### Reaching a set density in AuSn4 (Ccce) by changing the biaxial strain in the (001) plane

The question is at which biaxial strain in the (001) plane the density of AuSn4 (Ccce) reaches 8.64 g/cm³, within 0.01 g/cm³. We answer it with r2SCAN calculations in VASP. Any run has to use one of -1, 0, +1 and +2 %. Settings in between are not available.

The first calculation is at 0 %, and it gives 8.74 g/cm³. The current value is too high, and stretching a crystal usually lowers its density. So the next run uses +2 %. The result is 8.56 g/cm³. A straight line through the last two runs reaches the target at about +1.1 %. The nearest available setting is +1 %, and it gives 8.64 g/cm³. This is close enough to 8.64 g/cm³, within the tolerance. The search ends after three runs.